We seek the strain along [100] under uniaxial stress at which Fe3NiPdPt (Amm2) has a transverse strain of 0.20 %, to within 0.04 %, and we use PBE in VASP to find it. The calculations cover only the settings -1.6, -0.8, +0.8 and +1.6 %.

The search opens with a run at −1.6 %. It yields 0.41 %. So far the value is too high. Given that a crystal that is stretched in one direction usually shrinks across it, the search turns to +0.8 %, where the calculation yields −0.21 %.

The last two runs, joined by a straight line, point to roughly −0.79 %. We choose −0.8 %, the nearest available setting, and find 0.21 %. This lies within the tolerance, and the search ends after three runs.